We seek the biaxial strain in the (110) plane for which the strain normal to the plane of Ni3Pt (Cu3Au type) equals -1.40 % within 0.20 %. The calculations are done with PET-OMat-S using UPET 0.3.1. Runs were possible only at the settings -2, -1, +1 and +2 %.

The starting point is +1 %. It gives -0.75 %. The value obtained so far is too high. Since a crystal that is stretched in a plane usually gets thinner across it, the search moves to +2 %. This run gives -1.43 %. This value meets the target of -1.40 % within the tolerance. The search is complete. The exact target of -1.40 % would lie at roughly +1.96 %, by interpolation between the runs.